## Search among crystals that contain zirconium for a crystal with a prescribed Debye temperature

We sought which of 11 crystals that contain zirconium has a Debye temperature of 654.8 K, within 10.0 K, calculating the Debye temperature one candidate at a time with PET-MAD-S 1.6 in UPET. The table below gives the known mean atomic mass for all candidates.

| candidate | structure | mean atomic mass (u) |
|---|---|---|
| Zr2N2O | I4/mmm | 45 |
| Zr7C3N4 | R-3m | 52 |
| ZrHfMo2N4 | P-6m2 | 65 |
| MgZrInRu | P4mm | 83 |
| ZrTaN2 | C2/m | 75 |
| ZrHfB4 | Immm | 52 |
| Zr5HfC3N3 | Cm | 59 |
| ZrHf2AsC | R3m | 107 |
| Ca3ZrHf2N6 | C2/m | 54 |
| ZrHfTa2Si2 | Fmm2 | 115 |
| ZrHfCN | P3m1 | 74 |

The choice among the candidates is guided by earlier results for crystals that contain zirconium, in which a higher mean atomic mass mostly came with a lower Debye temperature. We began with Zr5HfC3N3, whose Debye temperature comes out as 597.1 K. As the result is too low, Zr7C3N4 was taken next because of its lower mean atomic mass, 52 u, and it gives 657.6 K. Since this lies within the tolerance, this crystal is the one that was looked for, and two runs were needed in all.